At which pressure does LiCoO2 (R-3m) have a lattice parameter a of 2.7979 Å, within 0.0010 Å? Calculations with PET-MAD-S 1.6 in UPET 0.3.1 provide the answer. It is worth keeping in mind that the runs are limited to a fixed set of settings, namely 0, 1.5, 3 and 6 GPa.

At 0 GPa, the starting point, the result is 2.8088 Å. As pressure usually shortens the lattice parameters, and the present value is too high, the search moves towards 1.5 GPa. With this setting we obtain 2.8014 Å.

The last step went the right way but not far enough, so the next run is at 3 GPa, further on. It gives 2.7942 Å. The settings 1.5 GPa and 3 GPa are neighbours in the available range, and the target of 2.7979 Å lies between their results, yet neither result falls within the tolerance. The closer of the two is 1.5 GPa, with 2.8014 Å. A straight line between the two results reaches the target at about 2.2 GPa.